**Search over biaxial strain in the (10-10) plane for a target volume per atom of LiCoO2 (R-3m)**

At which biaxial strain in the (10-10) plane does the volume per atom of LiCoO2 (R-3m) reach 7.84 Å³, within 0.02 Å³? Calculations with WC in SIESTA are used to find it. Only the settings -3, -2, -1 and 0 % are available for runs.

The search begins at −2 %, which gives 7.72 Å³. Stretching a crystal usually gives it more volume. With the value too low, −1 % is the next setting, and it yields 7.84 Å³. This matches the target within tolerance. Two runs in total.